Finding the pressure that gives Tl (hcp) the wanted c-axis product of resistivity and mean free path

For Tl (hcp), I'm looking for the pressure that gives a c-axis product of resistivity and mean free path of 8.75 ×10⁻¹⁶ Ω m² ± 0.05 ×10⁻¹⁶ Ω m², using LDA in SIESTA 5.4.2. All structures come from an earlier relaxation with PBE. The runs are limited to the following settings: 0, 1.5, 3 and 4.5 GPa.

Run 1 at 3 GPa comes out at 8.28 ×10⁻¹⁶ Ω m². That's too low, and one run doesn't show which way to go, so the next is at 0 GPa. It gives 9.12 ×10⁻¹⁶ Ω m². The last two runs, joined by a straight line, hit the target at roughly 1.3 GPa. 1.5 GPa is the nearest setting I can use, and it gives 8.75 ×10⁻¹⁶ Ω m². Close enough to the target of 8.75 ×10⁻¹⁶ Ω m². Done after three runs.